# Which of the indium-doped crystals has the substitution energy we want

The goal is to find, among 11 indium-doped crystals, one with a substitution energy of 0.66 eV to within 0.10 eV. We compute the substitution energy candidate by candidate, using PET-OMat-S in UPET. From earlier calculations we already know the change in volume per atom of each candidate:

```
candidate   crystal structure                      defect  change in volume (%)
Ge                    diamond  In-doped, cell of 32 atoms                   1.5
ZrGeO4                 P4/nbm  In-doped, cell of 24 atoms                   4.2
Hf3Sn3N8                 R-3m  In-doped, cell of 28 atoms                   0.6
Si5C3                   P-43m  In-doped, cell of 32 atoms                   1.8
HfGeO4                   Cmmm  In-doped, cell of 24 atoms                   4.3
GeCS4                     I-4  In-doped, cell of 30 atoms                   2.3
ZnCd2SeS2                P3m1  In-doped, cell of 24 atoms                   2.9
Si3GeSn2N8                 C2  In-doped, cell of 28 atoms                   4.7
MgZnO2                   P3m1  In-doped, cell of 36 atoms                   2.5
Mg3Zn2O5                 Immm  In-doped, cell of 50 atoms                   1.9
Cd3TeSeS                 P3m1  In-doped, cell of 36 atoms                   0.6
```

Earlier results for indium-doped crystals show that those with a larger change in volume per atom mostly have a higher substitution energy, so we use that to choose.

1. Our first calculation is for In-doped Mg3Zn2O5, which comes to 1.45 eV.
2. The result exceeds the target, and the search turns to a smaller change in volume per atom. The choice is In-doped Ge, at 1.5 %, which yields 0.64 eV.

That matches 0.66 eV, so the search ends here after two runs.